To find at which biaxial strain in the (001) plane the volume per atom of Ga2InN3 (Cm) comes to 12.52 Å³, within 0.02 Å³, we ran calculations with PBEsol in Quantum ESPRESSO. Runs are possible at -3, -2, -1 and 0 % and at no other setting.

The search begins at 0 %. The result is 12.66 Å³.

So far the result is too high. It is known that stretching a crystal usually gives it more volume, and this points to -1 % as the next setting. That run gives 12.52 Å³.

With this result inside the tolerance, the search for 12.52 Å³ is complete after two runs.